At which pressure does the lattice parameter a of Mo2Te3Se (P3m1) reach 3.445 Å, within 0.003 Å? Calculations with rev-vdW-DF2 in VASP answer this. The available settings are 0, 1, 2 and 4 GPa, and no others can be run.

At 0 GPa, the first value is 3.475 Å. The current result is too high, and pressure usually shortens the lattice parameters. The search therefore continues with 2 GPa, which gives 3.446 Å. This is within the tolerance. The search is complete.